Which of 15 crystals that contain aluminium has an elastic constant C33 of 161.79 GPa, within 10.00 GPa? The elastic constant C33 is calculated for one candidate at a time with PET-OMat-S in UPET 0.3.1. For each candidate, the formation energy is already known from previous calculations. The table below shows these values.

| candidate | formation energy (eV/atom) |
|---|---|
| Al5Cu (R-3c) | 0.01 |
| Ti2AlRu (P4/mmm) | -0.50 |
| LiAlS2 (R3m) | -1.16 |
| Al2In5Sb2P5 (R3m) | -0.22 |
| Al2Ga2InN5 (R3m) | -0.71 |
| Zr10Al7 (P-31m) | -0.37 |
| AlCd3 (P-6m2) | 0.07 |
| AlGa5Sb6 (R3) | -0.14 |
| AlGaIn4Sb6 (P3m1) | -0.11 |
| Al4Ni3Cu2Ir (P3m1) | -0.39 |
| Zr6AlSiC4 (P-6m2) | -0.83 |
| Al3NiAg2 (P4/mmm) | -0.23 |
| Al4HgAs4Se (R3m) | -0.43 |
| Al3Rh2Ru (P4/mmm) | -0.97 |
| AlGa2BAs4 (R3m) | -0.14 |

Among crystals that contain aluminium, a higher formation energy has in earlier results mostly gone together with a lower elastic constant C33. The search draws on this tendency. For Al4HgAs4Se, the first candidate, the calculation yields 130.15 GPa. This is too low, so a crystal with a lower formation energy comes next. It is Ti2AlRu, with a formation energy of -0.50 eV/atom, and it gives 164.66 GPa. The tolerance is satisfied. The search ends with this crystal.